This search looks for the biaxial strain in the (0001) plane at which TiNb3N4 (P-6m2) has a volume per atom of 10.29 Å³, within 0.03 Å³. Each run uses PET-MAD-S 1.6 in UPET 0.3.1. Runs are available only at -3, -2, -1 and 0 %.

Run one is at 0 % and gives 10.63 Å³. The last result was too high. The next setting was chosen on the side indicated by a known effect. That effect is that stretching a crystal usually gives it more volume. With -2 %, the value is 10.28 Å³. The target of 10.29 Å³ is reached within the tolerance. The search ends here after two runs. Interpolation between the runs puts an exact 10.29 Å³ at about -1.94 %.